### Finding the pressure that gives MnCo2Si (Heusler) the volume per atom I want

To find the pressure at which MnCo2Si (Heusler) has a volume per atom of 11.106 Å³ (within 0.020 Å³), I ran a series of PBE calculations with GPAW. We can run the calculation at 0, 2.5, 5 and 7.5 GPa and at no other setting.

The first run, at 7.5 GPa, gives 10.871 Å³. The value so far is too low, and since pressure lowers the volume per atom, the next setting to try is 5 GPa, which gives 10.980 Å³. A straight line through the last two runs reaches the target at about 2.1 GPa. The nearest available setting is 2.5 GPa, which gives 11.095 Å³. This is close enough to the target of 11.106 Å³, and the search ends after three runs.